## A screen of crystals of space group Pnma that contain oxygen by band gap

Which of 8 crystals of space group Pnma that contain oxygen has a band gap of 5.36 eV, within 0.10 eV? The band gap was calculated for one candidate at a time with HSE06@PBE in GPAW. The crystal structures used here had previously been relaxed with PBEsol.

The table below lists the mean atomic mass of each candidate, which is already known.

```
candidate  mean atomic mass (u)
HfSnO3                     69.0
SnSO4                      35.8
SrZrO3                     45.4
SnTeO4                     51.7
In2O3                      55.5
Li2HIO                     31.6
SrZnO2                     46.2
In2SnO5                    53.5
```

For crystals of space group Pnma that contain oxygen, earlier results indicate that the band gap is mostly smaller where the mean atomic mass is higher. The choice of candidates follows this tendency. The first candidate is SnTeO4, whose band gap comes out as 2.65 eV. The value lies below the target. Li2HIO, whose mean atomic mass is lower at 31.6 u, is therefore calculated next and gives 5.43 eV. The result falls within the tolerance, so this crystal is the one that was looked for, and the search ends after two runs.